The question is which of 8 crystals of space group Fdd2 reaches a band gap of 3.2 eV, within 0.1 eV. Each candidate is calculated in turn, with HSE06@PBE in GPAW. The structures used here come from a relaxation with PBEsol. That step came first.

For every candidate, the mean atomic mass is known in advance. It is listed below.

| candidate | mean atomic mass (u) |
|---|---|
| ZrP2S6 | 38.39 |
| As2O5 | 32.83 |
| P2O5 | 20.28 |
| Cs2Te | 131.14 |
| NaLiH4N2 | 7.75 |
| ZrSiN2F2 | 30.89 |
| Sr3As4 | 80.36 |
| Sr3P4 | 55.25 |

The choice uses a trend seen before in crystals of space group Fdd2. Crystals of this kind with a higher mean atomic mass mostly have a smaller band gap.

Start with Sr3P4. The run gives 1.5 eV.

Too low. So the next candidate has a lower mean atomic mass. This is P2O5, at 20.28 u. Result: 7.6 eV.

A linear estimate places the target near a mean atomic mass of 45.50 u. The next candidate is ZrP2S6 (38.39 u), the closest of those remaining, with a result of 3.2 eV.

The result is within the tolerance. This crystal is the answer. The search took three runs.